The question for CrWSe2S2 (P3m1) is at which biaxial strain in the (0001) plane its mean nearest-neighbour distance reaches 2.386 Å, within 0.001 Å. We answer it with PBE+D3(BJ) calculations in VASP. It is worth keeping in mind that the runs are limited to a fixed set of settings, namely -3, -2, -1 and 0 %.

We start at 0 % and obtain 2.393 Å. As stretching a crystal usually moves its atoms apart, and the present value is too high, the search moves towards -2 %. With this setting we obtain 2.379 Å. From a straight line through the two latest points, the target should lie near -1.0 %. The closest setting available, -1 %, yields 2.386 Å. The result therefore meets the target of 2.386 Å within the tolerance, and we end the search.